Using GPAW 26.7.0 at the HSE06@PBE level, we search for the thickness of a film with (11-20) faces at which CdS (wurtzite) attains an electron affinity of 3.54 eV, to within 0.03 eV. All structures had been optimised with PBEsol before the present calculations. No settings other than 4.1, 6.2, 8.3 and 10.3 Å were included in the calculations.

Starting at 8.3 Å, we obtain 3.98 eV.
The value so far is above the target. To establish the direction of change, a second run is made at 4.1 Å, returning 3.52 eV.
The result agrees with 3.54 eV to within the tolerance, so the search ends here, after two runs in total.